Thickness of a film with (001) faces and the surface energy of Zn2As3I (C2/c)

The task is to find the thickness of a film with (001) faces at which the surface energy of Zn2As3I (C2/c) reaches 0.646 J/m², within 0.002 J/m². PBE calculations in Quantum ESPRESSO provide the answer. The available runs cover 3.9, 7.7, 11.6 and 15.4 Å and no settings in between.

The first run, at 15.4 Å, gives 0.652 J/m². The search opens at the extreme end of the range, and the result there is too high. That leaves settings on one side only. We run 7.7 Å next and obtain 0.627 J/m².

With the target bracketed by 7.7 Å and 15.4 Å, the next setting is 11.6 Å. It returns 0.646 J/m². This lies within the tolerance around the target of 0.646 J/m², so the search stops after three runs.